We want to find the strain along [001] under uniaxial stress at which Mg2SiGeO6 (Cc) has a band gap of 3.278 eV, give or take 0.007 eV. To find it, we run LDA calculations in GPAW with local orbitals. For the geometry, we relied on structures that had already been relaxed with r2SCAN. The available settings are limited to -2.4, -1.2, 0, +1.2 and +2.4 %.

We start at 0 % and get 3.314 eV.

That is too high, and a single run doesn't tell us which way to go, so a second run is made at +1.2 %. It gives 3.277 eV.

This is close enough to the target, and no further runs are needed.